# Setting the band gap of Sb4Te2SeS3 (single layer) by adjusting the strain along the line at right angles to a shortest lattice vector under uniaxial stress

At what strain along the line at right angles to a shortest lattice vector under uniaxial stress does Sb4Te2SeS3 (single layer) get a band gap of 0.661 eV, within 0.010 eV? Calculations with PBEsol in the unnamed code answer that. As for the grid, it covers -2.4, -1.2, 0, +1.2 and +2.4 % and nothing in between, since no other settings could be run.

Starting at 0 %, the result is 0.616 eV. That is too low, and one run doesn't show which way to go, so the second run is at -2.4 %. It gives 0.702 eV.

A straight line through the last two runs reaches the target at about -1.3 %. The nearest available setting is -1.2 %, which gives 0.662 eV. With that, the target is met within tolerance and no further runs are needed.